Finding a crystal with a target band gap among crystals with the wurtzite structure

Our target is a band gap of 3.8 eV, with a tolerance of 0.1 eV, somewhere among 8 crystals with the wurtzite structure. We calculate the candidates one by one with GLLB-SC in GPAW. We did not relax the structures with the same method: that step was done with r2SCAN. Each candidate's mean atomic mass is known in advance. The values are:

```json
[
  {"candidate": "AlP", "mean atomic mass (u)": 28.98},
  {"candidate": "GaP", "mean atomic mass (u)": 50.35},
  {"candidate": "ZnS", "mean atomic mass (u)": 48.72},
  {"candidate": "CdTe", "mean atomic mass (u)": 120.00},
  {"candidate": "SiC", "mean atomic mass (u)": 20.05},
  {"candidate": "AlAs", "mean atomic mass (u)": 50.95},
  {"candidate": "SiSn", "mean atomic mass (u)": 73.40},
  {"candidate": "CdS", "mean atomic mass (u)": 72.23}
]
```

To choose the next candidate, the workflow relies on earlier results for crystals with the wurtzite structure: in these, a higher mean atomic mass mostly comes with a smaller band gap.

The search begins with CdS, whose band gap is 2.4 eV. The result is below the target. We move to a crystal with a lower mean atomic mass, AlP at 28.98 u, and obtain 3.3 eV. Too low, so we choose a lower mean atomic mass. The next candidate is SiC (20.05 u), which gives 3.8 eV. This is the crystal the search was looking for.